Problem: which of the 15 films with (110) faces has an electron affinity of 3.54 eV, to within 0.20 eV? The electron affinity is calculated with PBEsol in GPAW 26.7.0, one candidate at a time. For reference, earlier calculations provide the band gap of every candidate:

```
candidate          crystal structure                    film  band gap (eV)
Ge(110)                      diamond        10.1 Å, H-capped            0.7
Y2ScInN4(110)                   P4mm                  11.9 Å            0.9
TaNO(110)                       C2/m                   7.4 Å            2.4
Si(110)                      diamond         3.8 Å, H-capped            2.0
Al2O3(110)                      C2/m                   8.5 Å            3.4
MgS(110)                   rock salt                   7.3 Å            1.8
In3As2P(110)                       –  13 Å, P at the surface            0.6
NaI(110)                   rock salt                   9.1 Å            3.3
RbCl(110)                  CsCl type                  11.0 Å            4.3
GaAs(110)                zinc blende                  22.0 Å            0.7
Ca3BN3(110)                   P4/mmm                   5.0 Å            0.9
ZnSe(110)                          –  8 Å, Se at the surface            1.9
Cs2SiF6(110)                   Fm-3m                   9.4 Å            6.5
Hf3Sn3Te2S10(110)                  –  8 Å, Te at the surface            0.3
SnSeS(110)                    I4_1md                   7.9 Å            0.7
```

Earlier results for films with (110) faces show that those with a larger band gap mostly have a smaller electron affinity. This guides the choice.

First, Al2O3(110): 3.17 eV.

Below target, so the next candidate has a smaller band gap. This is NaI(110), at 3.3 eV, giving 2.41 eV.

NaI(110) does not follow the rule of thumb: its result lies further from the target. Other factors besides the band gap matter, and we continue. Since the value falls short of the target, we choose a smaller band gap: MgS(110) (1.8 eV), which gives 3.42 eV.

That matches the target within the tolerance, and the search is complete after three runs.